The question here is which of 11 crystals that contain zinc has a longitudinal speed of sound of 4.2 km/s, within 0.1 km/s. The longitudinal speed of sound is calculated for one candidate at a time with vdW-DF-cx in SIESTA. Earlier calculations already provide the volume per atom for every candidate, and these values are collected in the following table.

| candidate | structure | volume per atom (Å³) |
|---|---|---|
| ZnSiN2 | P3m1 | 10.602 |
| ZnS | P6_3mc | 19.431 |
| ZnAg2SnS4 | I-42m | 23.045 |
| ZnO | P4_2/mnm | 12.624 |
| ZnO | wurtzite | 12.069 |
| Zn2NiCu | Pmmm | 11.976 |
| ZnO | zinc blende | 12.067 |
| Cu2ZnSnS4 | I-42m | 19.925 |
| ZnCuAgSnS4 | I-4 | 21.549 |
| Zn6Mo | Fm-3m | 15.415 |
| Zn4Te3Se | P-43m | 27.696 |

The choice is guided by earlier results for crystals that contain zinc, where the longitudinal speed of sound is mostly lower when the volume per atom is larger.

The first candidate is ZnSiN2, whose longitudinal speed of sound comes out as 8.0 km/s.

This is too high, so the next candidate should have a larger volume per atom. The choice is Zn4Te3Se, whose volume per atom is 27.696 Å³, and it gives 4.0 km/s.

The result falls short of the target, so the search moves to ZnAg2SnS4, whose volume per atom of 23.045 Å³ is smaller. It gives 4.2 km/s.

This crystal is therefore the one the search was looking for, and the search ends after three runs.